In this section, 13 crystals that contain titanium were searched for one with a volume per atom of 10.681 Å³ to within 0.500 Å³. The runs were made one after another with SevenNet-0 in SevenNet.

The table below lists the mean atomic mass of the candidates, which was known before the search began.

```
candidate               mean atomic mass (u)
TiSi5N8 (Pm)                           21.45
TiAlNi2 (Heusler)                      48.06
CaTiO3 (Amm2)                          27.19
CaZrTiPbO6 (F-43m)                     48.24
Sr3Zr2TiO9 (Cmmm)                      42.48
TiIn3 (Imm2)                           98.08
LaYTi2Se6 (Fm-3m)                      79.74
Li4TiNb3 (Im-3m)                       44.29
Ba4ZrHfTi2O12 (I4/mmm)                 55.34
ZrTiAl4O10 (Amm2)                      25.44
TiPtSiGe (Pm)                          85.92
TiWSi (P-62m)                          86.60
TiN (rock salt)                        30.94
```

For crystals that contain titanium, earlier work had found that the volume per atom tended to be larger when the mean atomic mass was higher. This served as a guide in choosing candidates.

The search began with Sr3Zr2TiO9, which gave 14.011 Å³. This was too high, so a crystal with a lower mean atomic mass was taken next: TiSi5N8, whose mean atomic mass was 21.45 u. It gave 11.180 Å³. The crystal examined last was accordingly the one being looked for.